This search goes through 15 crystals of space group P4/mmm that contain copper one at a time, calculating the Debye temperature with r2SCAN in the unnamed code, until one reaches 414.09 K within 10.00 K. For guidance, the known mean atomic mass of each candidate:

| candidate | mean atomic mass (u) |
|---|---|
| Al5CuRuW | 60 |
| Ta2CuW | 152 |
| Nb2CuRu | 88 |
| NiCu | 61 |
| NbCu2Ir | 103 |
| Y2InCu | 89 |
| Cu2PtW | 127 |
| CaCuO2 | 34 |
| CuIr2W | 158 |
| Al2CuRh | 55 |
| CuSnPF | 58 |
| CuIr | 128 |
| ZnCdCu2O4 | 46 |
| Hf2AlCu | 112 |
| Al6Cu3PtRu2 | 62 |

Previous results suggest that, for crystals of space group P4/mmm that contain copper, the Debye temperature is mostly lower where the mean atomic mass is higher. Candidates are picked with this in mind. The calculation for Al5CuRuW, the first candidate, gives 532.61 K. Above target, hence a candidate with a higher mean atomic mass: NbCu2Ir, with 103 u, giving 276.77 K. The last two results, joined by a straight line, point to a mean atomic mass of about 80 u. Running Nb2CuRu (88 u), the nearest remaining, gives 306.03 K. Below target, hence a candidate with a lower mean atomic mass: NiCu, with 61 u, giving 411.69 K. That matches the target of 414.09 K. Search closed after four runs.